This search aims to find the pressure at which Ta2C (CdI2 type) attains an entropy at 298 K of 24.4 J/(K·mol of atoms), to within 0.1 J/(K·mol of atoms), using PET-OMAD-S calculations in UPET 0.3.1. Runs were possible at 0, 3, 6 and 9 GPa and at no other settings, which limits the question to these points.

Starting at 0 GPa, the calculation returns 24.8 J/(K·mol of atoms). With the first run at a limit of the range and its value too high, the search could move in one direction only. It turned next to 6 GPa, and the result was 24.0 J/(K·mol of atoms). Following a linear estimate of about 3.0 GPa from the last two runs, we take the closest available setting, 3 GPa, which gives 24.4 J/(K·mol of atoms). That is close enough to the target of 24.4 J/(K·mol of atoms), and the search is complete after three runs.